To find the strain along [010] under uniaxial stress at which MgSiO3 (Cmcm) has a static permittivity of 14.7 (within 0.1), I did a series of PBEsol runs with the unnamed code. We can run at -1, 0, +1 and +2 %, but not at anything in between or beyond those.

To begin with I did a run at 0 % and got 14.4.

This falls short of the target. With only one point it is unclear in which direction to move, so the next run was at +2 %, which gave 15.3.

Going by a straight line through the two most recent runs, the target should lie near +0.7 %. I used the nearest available setting, +1 %, which gave 14.8.

That falls within the tolerance, so no further runs were needed.

In case it's useful, here is the full set of runs, in the order they were done.

| strain (%) | static relative permittivity |
|---|---|
| 0 | 14.4 |
| 2 | 15.3 |
| 1 | 14.8 |